The share of S replaced by Se is varied for GaAg2BS4 (I-4). The aim is a lattice parameter a of 5.57 Å, with a tolerance of 0.01 Å. UPET computes each run with PET-OMAD-S. We can run the calculation at 0, 25, 75 and 100 %, and at no other setting.

The search begins at 75 %. This gives 5.71 Å.
Too high. A single run cannot show the direction. The next run is at 25 %. It yields 5.57 Å.
That lies within the tolerance. The search took two runs.